## Finding the biaxial strain in the (001) plane that gives AlGa2InSb4 (Pmm2) the wanted volume per atom

At what biaxial strain in the (001) plane does the volume per atom of AlGa2InSb4 (Pmm2) come to 30.521 Å³, within 0.040 Å³? This is settled by calculations with VASP using r2SCAN. Because runs can be performed only at -2.4, -1.6, -0.8 and 0 %, the discussion that follows is confined to these settings.

The search begins at −0.8 %, where the result is 30.267 Å³.

The result so far was too low, and since stretching a crystal usually gives it more volume, the next run used 0 %, which gave 30.537 Å³.

Since this meets the target of 30.521 Å³ within the tolerance, the search ended here, having required two runs in all.